The question is which of 10 crystals of space group C2/m has a minimum direct gap of 1.35 eV, to within 0.09 eV. To answer it, we calculate the minimum direct gap candidate by candidate, using r2SCAN in GPAW.

The mean atomic mass is already known for every candidate. Here it is:

```
candidate,mean atomic mass (u)
HfWO5,63
Hf3N4,84
Ge3Te2Se,92
LaSc4InN6,43
Pb2SO5,66
AlGaS3,39
Pb6Te2SeS3,139
Na2TaO3,46
Cd2GeSn2O8,51
Cd8Se5S3,87
```

We can use a trend seen in earlier results for crystals of space group C2/m. Those with a higher mean atomic mass mostly have a smaller minimum direct gap, which tells us where to look.

The first candidate is Pb6Te2SeS3, which gives 0.78 eV. We are below the target, which points to a lower mean atomic mass. The next candidate is Ge3Te2Se, with a mean atomic mass of 92 u, and it gives 0.22 eV. The result for Ge3Te2Se moved away from the target, against the rule of thumb. So the mean atomic mass does not decide everything here, and we carry on with the search. Since the result is too low, the next candidate should have a lower mean atomic mass. We take HfWO5 (63 u) and get 2.50 eV. A linear estimate based on the last two results points to a mean atomic mass of about 78 u. We pick Hf3N4, whose mean atomic mass of 84 u is nearest among the remaining crystals, and get 1.35 eV. This is the one we were after, with the target of 1.35 eV met, and the search ends after four runs.